# Search among crystals of four elements for a given band gap

Among 13 crystals of four elements, the workflow seeks one with a band gap within 0.200 eV of 3.596 eV, calculating the band gap with LAK in VASP 6.6.1 for one candidate at a time.

The table lists the formation energy for each candidate, taken from earlier calculations.

```
candidate,structure,formation energy (eV/atom)
InB2PN2,P3m1,-0.1265
SrTaSbO6,F-43m,-2.7114
Ag6SbAsO8,P23,-0.9064
TaPbSbO6,F-43m,-2.2102
BaHf2PbO6,P4/mmm,-3.3451
Cr12CdHgGe2,Fm-3,0.7724
K2GePbO4,C2,-1.8014
ScAl2GaO6,P-3m1,-3.1570
Sr2TiSnO6,Fm-3m,-3.0328
AlBPN,P3m1,-0.8577
Ba2ZrHfO6,P4/mmm,-3.7161
Cu2WSnO6,R-3,-1.6521
Al3SbAsP,P3m1,-0.4523
```

Within crystals of four elements, candidates with a higher formation energy have mostly shown a smaller band gap in earlier results, which directs the selection.

The first candidate is Cu2WSnO6, with a band gap of 0.725 eV.

Too low. A candidate with a lower formation energy is next, Ba2ZrHfO6 (-3.7161 eV/atom), which gives 3.960 eV.

The last two results give a linear estimate of about -3.4839 eV/atom for the formation energy, so BaHf2PbO6, at -3.3451 eV/atom, is next. It gives 4.067 eV.

BaHf2PbO6 runs against the heuristic: its result lies further from the target. Other factors than formation energy matter, so the search continues. Next, with a higher formation energy: Sr2TiSnO6 (-3.0328 eV/atom), giving 3.577 eV.

The crystal therefore meets the target 3.596 eV, which completes the search.